# Finding a crystal with a wanted band gap among crystals of space group P312

This search goes through 11 crystals of space group P312 to find one with a band gap of 2.2 eV, within 0.1 eV. The band gap is calculated with PBEsol in the unnamed plane-wave code, one candidate at a time. Since the volume per atom of each candidate was calculated earlier, we can list it right away:

| candidate | volume per atom (Å³) |
|---|---|
| HfMoN2 | 10.7 |
| Ti3GeO8 | 23.1 |
| SrBiAsO6 | 14.2 |
| Al10WMo | 15.1 |
| Hf3GeO8 | 26.7 |
| GeSn3O8 | 22.1 |
| VMoN2 | 9.1 |
| SrMnSO6 | 11.6 |
| SrReTeO6 | 14.7 |
| GaBiTeO6 | 12.9 |
| SrMnWO6 | 13.1 |

Earlier results for crystals of space group P312 show that those with a larger volume per atom mostly have a larger band gap. We can use this to guide the choice.

1. The first candidate is SrBiAsO6, and its band gap comes out as 1.7 eV.
2. Because the result is too low, we choose Al10WMo, whose volume per atom of 15.1 Å³ is larger. Its result is 0.0 eV.
3. The result for Al10WMo moved away from the target, against the rule of thumb. So volume per atom is not all that counts, and the search continues. Because the result is too low, we choose GeSn3O8, whose volume per atom of 22.1 Å³ is larger. Its result is 2.1 eV.

That value is close enough to the target of 2.2 eV, and this crystal is the one the search was after. It took three runs.